The density of states near the Fermi level of MnAlGe (P4/nmm) as a function of thickness of a film with (100) faces, and where it hits the target

This search concerns MnAlGe (P4/nmm): which thickness of a film with (100) faces gives a density of states near the Fermi level of 0.85 states/eV per atom, within 0.01 states/eV per atom? Each run is an rVV10 calculation in VASP 6.6.1. Structural relaxation was done beforehand, with PBEsol. We can only run the calculations at 3.8, 5.8, 7.7 and 9.6 Å.

At 9.6 Å, the first result is 0.57 states/eV per atom. The value from the first run, made at the extreme setting, is too low. With only one direction left, we take 7.7 Å next. The result is 0.66 states/eV per atom.

This moved in the right direction, though not far enough. The next run is further on, at 3.8 Å, and gives 0.85 states/eV per atom. This is close enough to 0.85 states/eV per atom: 0.85 states/eV per atom at 3.8 Å, found in three runs.

The table below lists all runs described above, in the order in which they were made.

```
thickness (Å)  DOS within 0.2 eV of the Fermi level (states/eV per atom)
9.6                                                                 0.57
7.7                                                                 0.66
3.8                                                                 0.85
```